**Search among crystals that contain molybdenum for a target minimum direct gap**

Which of 9 crystals that contain molybdenum has a minimum direct gap of 1.596 eV, within 0.020 eV? Candidates are calculated one by one, using PBE in CP2K. The geometries used here are those obtained from an earlier relaxation with rev-vdW-DF2. Each candidate's mean atomic mass is known in advance, as shown here.

```
candidate	structure	mean atomic mass (u)
WMo2O6	P3m1	52
W3MoTe8	Imm2	139
MoTe2	P6_3/mmc	117
WMo3Te6S2	Imm2	108
WMo2Se2S4	P3m1	74
W2Mo2Te5Se3	P3m1	120
CrMoO6	P2_1/m	30
W3MoTe8	P-6m2	139
CrMo3O12	Pm	33
```

Earlier results for crystals that contain molybdenum show that those with a higher mean atomic mass mostly have a smaller minimum direct gap. This guides the choice of candidates.

WMo3Te6S2 was calculated first and gives 0.544 eV.

Next comes CrMoO6, chosen for its lower mean atomic mass of 30 u because the last result was too low, and it yields 1.592 eV.

This crystal fits the target, and the search stops here.